Calculations with r2SCAN in VASP 6.6.1 are used to find the biaxial strain in its plane at which SnS2 (single layer) has a mean nearest-neighbour distance of 2.585 Å, within 0.002 Å. Runs are available only at the following settings: 0, +1, +2 and +3 %.

The first run, at 0 %, gives 2.574 Å. It is known that stretching a crystal usually moves its atoms apart. As the value so far is too low, +1 % is the appropriate next setting. It yields 2.585 Å. That lies within the tolerance, which ends the search.